## Finding the pressure that gives K2AgSbCl6 (Fm-3m) a target band gap

At which pressure does the band gap of K2AgSbCl6 (Fm-3m) reach 0.938 eV, within 0.010 eV? We answer this with PBE calculations in FLEUR. The structures used here had already been relaxed with another method, PBEsol. Only 0, 1, 2 and 4 GPa can be chosen as settings for a run.

Our first calculation is at 0 GPa. It gives 1.167 eV. The first run used a setting at one end of the range, and its value came out too high. That leaves only settings on one side, so the next run uses 1 GPa, which gives 1.103 eV.

A linear estimate from the last two runs puts the target near 3.6 GPa. We run at 4 GPa, the closest available setting, and get 0.942 eV. That is within the tolerance, and the search ends here.

Here are the runs from this section once more, in the order in which they were done.

```
pressure (GPa)  band gap (eV)
0                       1.167
1                       1.103
4                       0.942
```